The search described here concerns the thickness of a film with (11-20) faces at which the band gap of AlAs (wurtzite) attains 1.441 eV, allowing a deviation of 0.020 eV. It relies on calculations with PBEsol, run in GPAW 26.7.0. The set of permitted settings comprises 4, 8, 12 and 16 Å and nothing beyond these.

At 12 Å, the first run produces a value of 1.499 eV. This value is too high, and a single run does not indicate in which direction to proceed. A second run is therefore made at 8 Å, giving 1.620 eV. The last step went in the wrong direction. The next run is therefore made at 16 Å, on the other side, and gives 1.441 eV. The target is thereby reached within the tolerance, and the search closes after three runs.